Finding a crystal with the wanted Fermi velocity among crystals of the CdI2 type

Among 10 crystals of the CdI2 type, we look for a Fermi velocity of 5.5 ×10⁵ m/s, within 0.1 ×10⁵ m/s. One candidate at a time, PBEsol calculations in GPAW give the Fermi velocity. We take the structures from an earlier relaxation with PBE+D3(BJ). The table lists the mean atomic mass of each candidate, which is already known.

| candidate | mean atomic mass (u) |
|---|---|
| RuS2 | 55 |
| PtTe2 | 150 |
| RhTe2 | 119 |
| NbS2 | 52 |
| HfTe2 | 145 |
| TaS2 | 82 |
| TiTe2 | 101 |
| TiSe2 | 69 |
| ZrTe2 | 115 |
| TiS2 | 37 |

The choice of candidates follows earlier results for crystals of the CdI2 type, in which those with a higher mean atomic mass mostly show a higher Fermi velocity. For RhTe2, the first candidate, we get 6.6 ×10⁵ m/s. We need a lower result, so we take TaS2, with a lower mean atomic mass of 82 u. The calculation gives 5.5 ×10⁵ m/s. This crystal matches the target of 5.5 ×10⁵ m/s, and the search ends.